Among 8 crystals of the WC type, we look for a crystal whose density of states near the Fermi level equals 0.240 states/eV per atom within 0.050 states/eV per atom. Each candidate is calculated in turn with rVV10 in VASP.

Earlier calculations provide the mean nearest-neighbour distance for every candidate, as the following table shows.

```
candidate  mean nearest-neighbour distance (Å)
FePd                                    2.6932
WP                                      2.4869
BN                                      1.8265
TiV                                     2.7928
FeNi                                    2.5239
FePt                                    2.7136
VAl                                     2.7210
VMn                                     2.5734
```

Among crystals of the WC type, a larger mean nearest-neighbour distance mostly goes with a higher density of states near the Fermi level in earlier results. We use this trend to choose the next candidate.

For WP, the first candidate, we obtain a density of states near the Fermi level of 0.418 states/eV per atom.

The value exceeds the target, and we choose BN, whose mean nearest-neighbour distance is smaller at 1.8265 Å. It gives 0.225 states/eV per atom.

With 0.225 states/eV per atom, BN satisfies the target of 0.240 states/eV per atom, and the search ends after two runs.